At which biaxial strain in the (001) plane does the mean nearest-neighbour distance of YGaH2O4 (Pm) come to 1.4221 Å, within 0.0006 Å? This was determined from PET-MAD-S 1.6 calculations in UPET 0.3.1. Only the settings -3, -2, -1 and 0 % are accessible in the present set of runs.

A first calculation at −1 % results in 1.4169 Å. At this stage the result was too low. It is known that stretching a crystal usually moves its atoms apart, so 0 % was chosen next, giving 1.4217 Å. No further settings were tried, as this value falls within the tolerance. The search thus required two runs.